## Adjusting pressure to reach a chosen volume per atom in Al4CuRh (Cmmm)

The volume per atom of Al4CuRh (Cmmm) should come to 15.726 Å³ (tolerance 0.080 Å³). The pressure is varied, and each setting is calculated with r2SCAN in VASP 6.6.1. Runs can be done only at 0, 5, 10 and 15 GPa.

The first setting tried is 0 GPa, which gives 16.373 Å³. So far the value is too high. Known from physics: pressure lowers the volume per atom. Next run uses 5 GPa and gives 15.746 Å³. This meets the target of 15.726 Å³. Search ends.